To find a band gap of 1.1 eV within 0.1 eV among 11 crystals of space group I4/mmm that contain nitrogen, candidates are calculated one at a time with r2SCAN in GPAW. Earlier calculations give the following values of mean nearest-neighbour distance for the candidates.

```
candidate	mean nearest-neighbour distance (Å)
Sr2MgN2	2.23
Zr2TaN3	2.23
Ba2CdN2	2.28
Sr2HgN2	2.24
Sr2CaN2	2.46
Ca2ZnN2	2.06
YSc2N3	2.22
Sc2InN3	2.23
Li2CN2	1.56
Ta2Nb2CN3	2.19
Li2SiN2	1.79
```

The choice uses the trend found earlier for crystals of space group I4/mmm that contain nitrogen: a larger mean nearest-neighbour distance mostly comes with a smaller band gap.

First, Li2CN2 is calculated, giving 4.0 eV. A larger mean nearest-neighbour distance should lower the result, so Ta2Nb2CN3 (2.19 Å) is calculated next, giving 0.0 eV. A straight line through the last two results puts the target at a mean nearest-neighbour distance of about 2.02 Å. Of those left, Ca2ZnN2 (2.06 Å) comes nearest and gives 1.0 eV. This is the crystal sought, and the search ends.